Our question: at what thickness of a film with (10-10) faces does the mean nearest-neighbour distance of Hf (hcp) reach 3.067 Å, within 0.003 Å? We answer it with PET-OMAD-S calculations in UPET. Our choice is limited to 5.5, 10.9, 16.4 and 21.9 Å. Any other setting is outside what we can compute.

Our starting point is 10.9 Å. There the value is 3.058 Å. Too low. We need a second point to see which way the value moves. At 21.9 Å it is 3.074 Å. Now the target is bracketed. It falls between the values at 10.9 Å and 21.9 Å. We run at 16.4 Å, in between. The result is 3.067 Å. That meets the tolerance. No further runs are needed.